## Matching a target minimum direct gap within a set of crystals of space group Cm

Which of 10 crystals of space group Cm has a minimum direct gap of 0.807 eV, within 0.050 eV? To answer this, we run PBEsol calculations in VASP 6.6.1, one candidate at a time. Before the search, we collect the known mean atomic mass of every candidate in a table.

```
candidate    mean atomic mass (u)
ScAl3B2N6                   19.30
Li2HgSiTe3S                 82.18
YSc5GaN7                    34.39
Al5AsP4                     33.37
ZnCd6Te6S                  109.82
Zn2CdTe2S                   88.40
AlIn2Sb3                   103.65
Al2GaSb2P                   66.36
Sc5AlInN7                   33.19
Zn5Cd5Te8S2                 98.69
```

For crystals of space group Cm, earlier results link a higher mean atomic mass to a smaller minimum direct gap in most cases, and this guides the choice.

1. Our first calculation treats AlIn2Sb3 and gives a minimum direct gap of 0.205 eV.
2. Since the last value is too low, the next candidate is Al2GaSb2P, with a lower mean atomic mass of 66.36 u. We obtain 0.827 eV.

That is close enough to 0.807 eV, and the search ends with this crystal.